**Locating a specified ionisation energy among films with (100) faces**

The search covers 10 films with (100) faces. Target: an ionisation energy of 5.69 eV, tolerance 0.06 eV. Each candidate is calculated separately with LDA in VASP.

For each candidate, band gap is already available from earlier calculations:

| candidate | crystal structure | film | band gap (eV) |
|---|---|---|---|
| SiGeO4(100) | Pmn2_1 | 5.5 Å | 2.97 |
| LaLuO3(100) | Pnma | 5.9 Å | 2.99 |
| NaAlSi(100) | P4/nmm | 4.1 Å | 0.29 |
| Ga3AsP2(100) | I-4m2 | 7.7 Å | 0.91 |
| ScIn3Te2Se2(100) | – | 8 Å, Se at the surface | 0.82 |
| Ga2InSb3(100) | I-4m2 | 4.4 Å | 0.66 |
| SiGe(100) | Pmma | 9.9 Å, H-capped | 0.95 |
| Li3AlGa2O6(100) | C2/m | 12.9 Å | 2.17 |
| Zn3SeS2(100) | Imm2 | 7.6 Å | 2.28 |
| Sr2TiSnO6(100) | I4/m | 5.5 Å | 3.13 |

Among films with (100) faces, band gap and ionisation energy mostly rise together in earlier results: a larger band gap goes with a higher ionisation energy. The search uses this.

1. Starting with SiGeO4(100), the calculated ionisation energy is 8.31 eV.
2. The last value is too high. Moving to a smaller band gap, the next candidate is ScIn3Te2Se2(100), with 0.82 eV. It gives 5.71 eV.

The target of 5.69 eV is met by this crystal, and the search stops here.